The task is to determine the strain along [0001] under uniaxial stress that brings the uniaxial stress of ZnBiF6 (R-3) to -0.421 GPa within 0.090 GPa. All runs use PBEsol in VASP. Only the settings -2.4, -1.2, +1.2 and +2.4 % can be run.

At +1.2 %, the first result is 0.397 GPa.

More stretching needs more tensile stress. With the value too high, this points to -1.2 % as the next setting. Result: -0.455 GPa.

This is within tolerance of the target, and the search ends.